For In2CoCu (P-6m2), find the pressure at which the lattice parameter c comes to 8.185 Å within 0.007 Å. Each run is a calculation with PET-OMat-S in UPET 0.3.1. Only the following settings are available: 0, 3, 6, 9 and 12 GPa.

At 0 GPa, the first run gives 8.216 Å. Here the value is too high. It is known that pressure usually shortens the lattice parameters, so 6 GPa is chosen next. The run gives 8.137 Å. Drawing a straight line through the last two results puts the target at about 2.4 GPa, so 3 GPa is run next and gives 8.183 Å. That result is close enough to the target of 8.185 Å, and the search stops after three runs.